To establish the pressure at which the mean nearest-neighbour distance of LaFeAsO (P4/nmm) equaled 2.3101 Å to within 0.0030 Å, a series of SCAN calculations was run in VASP 6.6.1. Only the settings 0, 4, 8, 12 and 16 GPa were available for the calculations.

The search began at 12 GPa, which gave 2.2848 Å. It is known that pressure usually brings the atoms closer together. As the current value was too low, 8 GPa was tried next and yielded 2.2965 Å. A linear estimate based on the last two runs gave about 3.4 GPa, and the next calculation was made at the nearest setting, 4 GPa. It gave 2.3099 Å. With this value within the tolerance, the search ended.